At what thickness of a hydrogen-capped film with (110) faces does SnC (zinc blende) reach a band gap of 3.9 eV, to within 0.1 eV? I run HSE06@PBE calculations in GPAW 26.7.0 to answer that. The geometries are those relaxed with PBEsol, a separate step with another method. Keep in mind that the setup allows 3.6, 5.3, 7.1 and 8.9 Å and nothing else.

The first run, at 5.3 Å, gives 3.1 eV. Too low so far, and one point does not show which way to move. A second run at 7.1 Å gives 2.9 eV.

The value gets worse, so the direction is wrong. At 3.6 Å, on the other side, I get 3.9 eV. That is within the tolerance, and the search stops here.

The table below lists all the runs I describe above, in the order I ran them.

| thickness (Å) | band gap (eV) |
|---|---|
| 5.3 | 3.1 |
| 7.1 | 2.9 |
| 3.6 | 3.9 |